## Locating, among crystals that contain silicon, a crystal of given formation energy

The question here is which of 15 crystals that contain silicon has a formation energy of -0.55 eV/atom, to within 0.04 eV/atom. I calculated the formation energy of the candidates one after another with PW91, using VASP.

The volume per atom of every candidate is known from earlier calculations and is given in the following table.

| candidate | structure | volume per atom (Å³) |
|---|---|---|
| TaIr6SiGe | P-6 | 14.876 |
| SiGe | zinc blende | 22.120 |
| Ca2TiSiO6 | Fm-3m | 10.452 |
| W2MoSiGe5 | C2 | 15.256 |
| SiGe7 | Amm2 | 23.607 |
| SiGe | R-3m | 22.118 |
| ZrRuSi2 | Pmc2_1 | 16.095 |
| AlIr2Si2 | P-3m1 | 15.134 |
| Si7Ge8Sn | P-4m2 | 22.996 |
| TaSi | CsCl type | 15.754 |
| TaSi3Ge4 | P-4m2 | 23.128 |
| RuSi | CsCl type | 12.762 |
| SiGe | NiAs type | 18.582 |
| WSiC2 | P6_3mc | 11.825 |
| AlPd2Si2 | P-3m1 | 16.032 |

Within crystals that contain silicon, earlier calculations show that the formation energy mostly rises together with the volume per atom, such that a larger volume per atom means a higher formation energy. The search followed this trend. I began with SiGe (NiAs type) and found a formation energy of 0.37 eV/atom. That is too high. Moving to a smaller volume per atom, I calculated TaIr6SiGe, whose volume per atom is 14.876 Å³, and found -0.21 eV/atom. Drawing a straight line through the two most recent points, I expect the target at a volume per atom of roughly 12.704 Å³. I therefore calculated RuSi, whose volume per atom of 12.762 Å³ is the closest left, and obtained -0.58 eV/atom. This agrees with -0.55 eV/atom within the tolerance, so no further candidates needed to be examined.